Step by step: reaching a chosen mean nearest-neighbour distance in ZnSe (zinc blende) by changing the share of Zn replaced by Be

Here we search for the share of Zn replaced by Be that gives ZnSe (zinc blende) a mean nearest-neighbour distance of 2.33 Å, with a tolerance of 0.01 Å, by running PBEsol calculations in VASP 6.6.1. Runs are available at 0, 25, 50, 75 and 100 % and at no other settings.

The first run, at 50 %, gives 2.30 Å. This falls short of the target. To find out which way to move, we make a second run at 0 %, which gives 2.44 Å. The runs at 0 % and 50 % fall on either side of the target. We therefore try 25 %, which lies between them, and get 2.32 Å. That is within the tolerance, and no further runs are needed. If we interpolate between our runs, the setting that gives exactly 2.33 Å is about 22.9 %.